### The lattice parameter a of Th2BiN2 (I4/mmm) as a function of pressure: work so far

Using r2SCAN in the unnamed plane-wave code, we search for the pressure that brings the lattice parameter a of Th2BiN2 (I4/mmm) to 4.058 Å, accepting any result within 0.002 Å. The calculations can be done at 0, 1, 2 and 4 GPa and at no other settings.

At 4 GPa, the starting point, the result is 4.025 Å. Our current value was too low. Physics helps here: pressure usually shortens the lattice parameters. That fixes the side of the next setting, 1 GPa, and the run there gave 4.058 Å. The run at 1 GPa, giving 4.058 Å, meets the target of 4.058 Å. It took two runs.